Which of 13 crystals that contain tantalum has a Fermi velocity of 7.70 ×10⁵ m/s (tolerance 0.30 ×10⁵ m/s)? Candidates are evaluated sequentially with SCAN in GPAW 26.7.0. Previously calculated mean nearest-neighbour distances for all candidates are as follows.

```
candidate           mean nearest-neighbour distance (Å)
TiTaRu2 (Heusler)                                2.6866
TaN (rock salt)                                  2.1903
TaSi (I-4m2)                                     2.5177
TaC (P6_3/mmc)                                   2.1255
TaGe (zinc blende)                               2.5023
TaRu (CsCl type)                                 2.7200
TiTaW2 (Pmmm)                                    2.7172
TaB2 (P6/mmm)                                    1.9903
TaVW2 (Pmmm)                                     2.7160
TaW2Mo (Pmmm)                                    2.7397
TaPtRu2 (Heusler)                                2.6835
TaC (rock salt)                                  2.2232
TaRuGe (P-6m2)                                   2.5800
```

For crystals that contain tantalum, a lower Fermi velocity is mostly found together with a larger mean nearest-neighbour distance, according to earlier results. Candidates are chosen accordingly. The search starts with TiTaRu2: 3.47 ×10⁵ m/s. The value falls short of the target. TaC (rock salt), whose mean nearest-neighbour distance is smaller at 2.2232 Å, is calculated next. It gives 10.06 ×10⁵ m/s. The next candidate, TaGe, has a larger mean nearest-neighbour distance of 2.5023 Å, chosen because the last result was too high. Its result is 4.39 ×10⁵ m/s. The search ends without a match. Based on the results so far and the rule guiding the search, the sought crystal should have a mean nearest-neighbour distance between 2.2232 Å and 2.5023 Å, but none of the untried candidates falls in this range. The closest result is that of TaC (rock salt), with 10.06 ×10⁵ m/s.